Goal: a mean nearest-neighbour distance of 2.6823 Å for Ti (P6/mmm), within 0.0030 Å, by choosing the pressure. Method: PBE, run in Quantum ESPRESSO. Only the settings 0, 2, 4 and 8 GPa are open to us.

The first run, at 0 GPa, gives 2.7068 Å. So far the value is too high. We know that pressure usually brings the atoms closer together. The search therefore moves to 4 GPa. The result is 2.6767 Å. The target is bracketed by 0 GPa and 4 GPa. A run at 2 GPa, inside that range, gives 2.6912 Å. No available setting meets the target of 2.6823 Å. The neighbours 2 GPa and 4 GPa bracket it. Both results miss by more than the tolerance. The nearer one is 4 GPa, at 2.6767 Å. Between the two, a straight line crosses the target near 3.2 GPa.